The pressure giving a density of 3.84 g/cm³ ± 0.01 g/cm³ for La2MgS4 (spinel) is sought. Runs are made with LDA in CP2K. No settings other than 0, 1.5, 3 and 4.5 GPa can be run.

At 3 GPa, 3.92 g/cm³ is obtained. The value so far is too high. Since pressure raises the density, the next setting was taken on the side this indicates: 1.5 GPa, which gave 3.84 g/cm³. The value is within the tolerance, and the search was stopped here, after two runs.